Looking through crystals that contain cadmium for a target effective electron mass

Finding which of the 9 crystals that contain cadmium has an effective electron mass of 0.429 mₑ, within 0.010 mₑ, meant calculating the candidates one after the other, which I did with r2SCAN in GPAW.

For each candidate, the minimum direct gap is known from earlier calculations. Here they are:

```
candidate   structure  minimum direct gap (eV)
RbKCd2F6        Fm-3m                      3.8
ZnCd2HgSe4       P3m1                      0.6
ZnCdHgTe3        Imm2                      0.7
Zn2CdS3         I-4m2                      2.1
MgCdHgTe3        Imm2                      1.1
Cd4SiSnO8        P2/m                      1.3
Na2CdSiS4       I-42m                      2.9
CdZnS2           Ima2                      1.9
MgCdTeSe         Pmm2                      1.7
```

Among crystals that contain cadmium, a larger minimum direct gap has mostly gone with a larger effective electron mass in earlier results, which helped decide which candidate to try. The first candidate was ZnCd2HgSe4, with an effective electron mass of 0.069 mₑ. This was too low, which called for a larger minimum direct gap. I chose Na2CdSiS4 at 2.9 eV, and the result was 0.280 mₑ. The value fell short, so I went on to RbKCd2F6, whose minimum direct gap of 3.8 eV is larger. It came out at 0.457 mₑ. We have now finished three runs without finding a suitable crystal. Taken together, the search rule and the results suggest a minimum direct gap somewhere between 2.9 eV and 3.8 eV, with 0.429 mₑ as the value we were after, but there is no candidate left to try in that range. For reference, the closest value came from RbKCd2F6, which gave 0.457 mₑ.